This search concerns GaIn3N4 (Pm). We want its in-plane stress to come to -4.63 GPa, within 0.50 GPa, by choosing the biaxial strain in the (001) plane. Each setting is calculated with PET-OMAD-S in UPET. Settings in between cannot be run. The allowed settings are -2, -1, +1 and +2 %.

At -1 %, the first run gives -2.43 GPa.

The last result was too high. The next step follows from the fact that more stretching needs more tensile stress. We therefore try -2 %. The run gives -4.93 GPa. The run at -2 % gives -4.93 GPa. That is close enough to -4.63 GPa. We needed two runs in total.